The question here is which pressure brings the lattice parameter a of VZn3 (Cu3Au type) to 3.72 Å, within 0.01 Å. We answer it with PET-OMAD-S calculations in UPET. Runs are possible at 0, 2, 4 and 8 GPa, and at no other settings.

A first calculation at 0 GPa yields 3.76 Å.

With the current value too high, we can use a simple physical fact. Pressure usually shortens the lattice parameters. Following this, the search moves to 2 GPa and obtains 3.74 Å.

On a straight line through the last two points, the target sits at about 4.0 GPa. The closest setting available is 4 GPa, with a result of 3.72 Å.

That is within the tolerance, so the search ends here after three runs.